At which biaxial strain in the (001) plane does the volume per atom of Ba10Al10InBi (Pmm2) reach 31.20 Å³, within 0.06 Å³? To answer this I ran calculations with PBEsol in the unnamed code. As it stands, we can compute results at 0, +0.8, +1.6 and +2.4 % and at no other settings.

The calculation at +2.4 %, the first of the series, gave 32.40 Å³. It is known that stretching a crystal usually gives it more volume. As the value was too high, the next run used +1.6 %, and the result was 32.01 Å³.

A linear estimate based on the last two runs gives about -0.06 %, so I took the nearest available setting, 0 %. It gave 31.24 Å³. As this is within the tolerance, no further runs were needed. The search took three runs in total.

For completeness, the table below gives every run, in the order in which it was carried out.

```
strain (%)	volume per atom (Å³)
2.4	32.40
1.6	32.01
0	31.24
```